### Screening crystals of space group I4/m that contain oxygen for a chosen value of the minimum direct gap

The task is to find, among 11 crystals of space group I4/m that contain oxygen, a crystal whose minimum direct gap is 3.305 eV to within 0.050 eV. Candidates are computed one by one with LDA in VASP 6.6.1. For reference, the table below lists the volume per atom of every candidate, taken from earlier calculations.

\begin{tabular}{lr}
\hline
candidate & volume per atom (Å³) \\
\hline
TiSnPb2O6 & 12.42 \\
Ba2CaWO6 & 14.20 \\
Sr2ZrHfS2O4 & 16.34 \\
TaPb2BiO6 & 14.48 \\
Ba2CaMoO6 & 14.07 \\
Ca2TaSbO6 & 13.15 \\
Ca2TaBiO6 & 13.61 \\
Ca2TiSnO6 & 11.49 \\
Sr2HfTiO6 & 12.29 \\
Sr2MgWO6 & 11.94 \\
Mg2ZrSnS2O4 & 14.76 \\
\hline
\end{tabular}

For crystals of space group I4/m that contain oxygen, previous results suggest that the minimum direct gap is mostly smaller where the volume per atom is larger. The choice is guided by this.

For the first candidate, Sr2MgWO6, the calculation gives 3.040 eV. Since this falls short, we choose a candidate with a smaller volume per atom, namely Ca2TiSnO6 (11.49 Å³). Its result is 3.311 eV. The result for Ca2TiSnO6, 3.311 eV, lies within the tolerance, so we stop here.